Finding a crystal with a chosen formation energy among crystals that contain lead

Calculations with PBEsol in GPAW 26.7.0 are used to find which of 13 crystals that contain lead reaches a formation energy of -2.26 eV/atom, within 0.10 eV/atom. We go through the candidates one by one. Earlier calculations give the mean nearest-neighbour distance of each candidate. The table below lists these values.

| candidate | structure | mean nearest-neighbour distance (Å) |
|---|---|---|
| TaPb2BiO6 | P4/mmm | 2.22 |
| SrTi2PbO6 | I4mm | 2.04 |
| Pb2SeS | Pmn2_1 | 2.95 |
| ZnPb3 | Cu3Au type | 3.36 |
| LaPb3 | Cu3Au type | 3.45 |
| MnGa3Co3Pb | R3 | 2.44 |
| SnPbBi2O6 | R-3 | 2.17 |
| Ti2SnPbO6 | Fm-3m | 2.12 |
| SiGePb2 | P-4m2 | 2.70 |
| ZrTi2PbS6 | P4/mmm | 2.51 |
| MgPbSe2 | R3m | 2.66 |
| Si5Ge6Pb | Cm | 2.42 |
| CsPbIBrCl | Pmmm | 3.15 |

In earlier results for crystals that contain lead, crystals with a larger mean nearest-neighbour distance mostly show a higher formation energy. The choice of candidate follows this trend. We start the search with LaPb3 and obtain -0.51 eV/atom. That is too high, so next we pick a crystal with a smaller mean nearest-neighbour distance: MgPbSe2, at 2.66 Å. It gives -0.71 eV/atom. Too high. To bring the value down, we move to a smaller mean nearest-neighbour distance. The next candidate is SrTi2PbO6 with 2.04 Å, and it gives -2.80 eV/atom. From the last two points, a straight line gives a mean nearest-neighbour distance of about 2.20 Å for the target. We pick TaPb2BiO6, whose mean nearest-neighbour distance of 2.22 Å is nearest, and obtain -1.52 eV/atom. A linear estimate from the last two results points to a mean nearest-neighbour distance of about 2.12 Å. Among the remaining crystals, Ti2SnPbO6 is closest at 2.12 Å, and it yields -2.30 eV/atom. The result lies within the tolerance, so we have found the crystal we wanted after five runs.